Among 10 crystals of space group P-43m, which one has a Debye temperature of 284.8 K, within 20.0 K? GFN1-xTB calculations in tblite are run for one candidate at a time.

The mean atomic mass is known for all candidates and is given here.

```json
[
  {"candidate": "B4AsP3", "mean atomic mass (u)": 26.4},
  {"candidate": "B4As3P", "mean atomic mass (u)": 37.4},
  {"candidate": "B4SbP3", "mean atomic mass (u)": 32.2},
  {"candidate": "Ga4AsP3", "mean atomic mass (u)": 55.8},
  {"candidate": "Ge3Sn5", "mean atomic mass (u)": 101.4},
  {"candidate": "GeC7", "mean atomic mass (u)": 19.6},
  {"candidate": "Al4SbP3", "mean atomic mass (u)": 40.3},
  {"candidate": "Al4AsP3", "mean atomic mass (u)": 34.5},
  {"candidate": "GaB3P4", "mean atomic mass (u)": 28.3},
  {"candidate": "Ge7Sn", "mean atomic mass (u)": 78.4}
]
```

For crystals of space group P-43m, earlier results indicate that the Debye temperature is mostly lower where the mean atomic mass is higher. The search uses this to decide which candidate to try.

B4As3P is calculated first. It gives 725.2 K. Above the target. A higher mean atomic mass is needed, so Ge7Sn comes next, with 78.4 u. Its result is 273.9 K. This is the crystal searched for. The search ends.